## Choosing the biaxial strain in the (0001) plane that gives AlGa2N3 (R3) a wanted band gap

Using vdW-DF2 in SIESTA, we look for the biaxial strain in the (0001) plane that brings the band gap of AlGa2N3 (R3) to 2.68 eV, within 0.02 eV. Before any of this, the structures had been relaxed with a different method, PBE. We're limited here, because the only settings available for a run are -1.2, 0, +1.2 and +2.4 %.

The first run is at 0 %, and it comes out at 2.61 eV. That is too low, and from a single run we can't tell which way to move, so the second run goes at +1.2 %. It gives 2.45 eV.

We stepped the wrong way there. Going to −1.2 %, on the opposite side, gives 2.68 eV. So we have hit the target of 2.68 eV within the tolerance, and it took three runs in total.